We want to find the volume per atom at which CdTe (zinc blende) has a pressure of 9.2 GPa, allowing 0.4 GPa either way. Each run is a calculation with HF in VASP. Runs are available at 31.605, 33.58, 34.16, 34.239, 34.897 and 36.222 Å³ and at no other settings.

Starting at 34.16 Å³, the calculation returns 3.9 GPa.

A value that is too low can be corrected with some basic physics: a smaller volume means a higher pressure. So we move to 31.605 Å³. This gives 9.0 GPa.

This result is close enough to the target, so the search stops after two runs.